Which of 11 crystals that contain iron has a net spin moment per atom of 0.955 μB, within 0.020 μB? We calculate the net spin moment per atom one candidate at a time with r2SCAN+rVV10 in VASP 6.6.1. The calculations start from structures that had already been relaxed with rev-vdW-DF2.

Values of the density of states near the Fermi level from earlier calculations are available for all candidates and appear in the table that follows.

| candidate | structure | DOS within 0.2 eV of the Fermi level (states/eV per atom) |
|---|---|---|
| FeCuTeSe | Pmm2 | 0.488 |
| FeBr2 | CdI2 type | 0.812 |
| FeSe | rock salt | 1.488 |
| FePb2N2 | I4/mmm | 0.344 |
| Fe2TeSe | P4mm | 0.634 |
| FeCuI4 | Cm | 0.703 |
| FeBr2 | P-3m1 | 0.813 |
| FeCl2 | CdI2 type | 0.696 |
| FeSnS3 | R3m | 0.451 |
| CdFeO2 | P4/mmm | 0.338 |
| FeCl2 | P-3m1 | 0.698 |

For crystals that contain iron, earlier results indicate that the net spin moment per atom is mostly larger where the density of states near the Fermi level is higher, and the search made use of this. The search starts with FeCl2 (CdI2 type), for which the net spin moment per atom is 1.333 μB. Since the result lies above the target, we turn to a crystal with a lower density of states near the Fermi level, namely FeSnS3 (0.451 states/eV per atom), which yields 0.301 μB. A linear estimate from the last two results places the target near a density of states near the Fermi level of 0.606 states/eV per atom, so we take Fe2TeSe, the closest remaining candidate at 0.634 states/eV per atom, which yields 1.214 μB. A straight line through the last two results puts the target at a density of states near the Fermi level of about 0.582 states/eV per atom. Of the remaining candidates, FeCuTeSe comes closest (0.488 states/eV per atom), and it gives 0.936 μB. The search thus ends with this crystal as the one that was sought.